The task is to find, among 15 crystals that contain bismuth, one whose formation energy equals −2.060 eV/atom to within 0.090 eV/atom. Candidates are calculated one after another with PBEsol, using VASP.

For each candidate, the mean nearest-neighbour distance is already known from previous calculations:

| candidate | structure | mean nearest-neighbour distance (Å) |
|---|---|---|
| CePdBi | half-Heusler | 2.9197 |
| AlInBi2 | F-43m | 2.7985 |
| Zr5Bi4 | P6_3/mcm | 2.9657 |
| ScGaBi2O6 | R-3 | 2.0831 |
| Sc3BiO6 | R32 | 2.0976 |
| TaNb2BiO10 | P-4 | 1.8879 |
| MgSnBi2O6 | P4/mmm | 2.1054 |
| CuAuBiSb | P3m1 | 2.6934 |
| GeBiTe2 | P2/m | 3.0912 |
| BiSbSe3 | C2/m | 2.6963 |
| InAg4Bi | R3 | 2.9220 |
| Nb2Cd3Bi4 | P-43m | 2.7837 |
| NiPdBi2 | P-3m1 | 2.7131 |
| BiSbTe4 | P-6m2 | 3.1092 |
| GaInBiP | P3m1 | 2.5796 |

In crystals that contain bismuth, as earlier calculations show, a larger mean nearest-neighbour distance mostly coincides with a higher formation energy. The search takes this tendency as its guide. For CePdBi, the first crystal examined, the result is −0.787 eV/atom. Too high, then. Moving to a smaller mean nearest-neighbour distance leads to GaInBiP (2.5796 Å), for which the calculation returns 0.065 eV/atom. The outcome for GaInBiP runs against the rule of thumb and takes the value away from the target. Other factors besides the mean nearest-neighbour distance must play a part, and the search continues. With the value above the target, ScGaBi2O6 is chosen for its smaller mean nearest-neighbour distance of 2.0831 Å. Its result is −2.015 eV/atom. That matches the target of −2.060 eV/atom, so this crystal is the one being looked for.